# The band gap of TiO2 (I4_1/amd) as a function of biaxial strain in the (100) plane

At which biaxial strain in the (100) plane does the band gap of TiO2 (I4_1/amd) come to 2.51 eV, within 0.01 eV? I answered this with r2SCAN calculations in VASP 6.6.1. Runs can be done at -1.5, 0, +1.5 and +3 % and at no other setting.

My first run was at 0 %. It gave 2.53 eV. The value is too high, and one run alone does not show the direction. A second run at +3 % gave 2.62 eV. This took the value further from the target. I went the other way, to -1.5 %, and got 2.51 eV. Since this lies within the tolerance, no further runs were needed. The search took three runs in total.